VSnS4 (Cmmm): pressure required for a given density

Calculations with SevenNet-0 in SevenNet 0.13.0 are used to find the pressure at which the density of VSnS4 (Cmmm) equals 4.062 g/cm³ to within 0.008 g/cm³. The available settings are limited to 0, 1, 2 and 3 GPa, and no runs are possible in between.

The first run, at 0 GPa, gives 3.903 g/cm³. The result so far is too low, and pressure raises the density. On that basis the search continues with 2 GPa, which returns 4.014 g/cm³. A straight line through the last two runs reaches the target at about 2.9 GPa. The nearest available setting, 3 GPa, gives 4.063 g/cm³. That meets the target of 4.062 g/cm³ within the set tolerance, so no further runs are needed.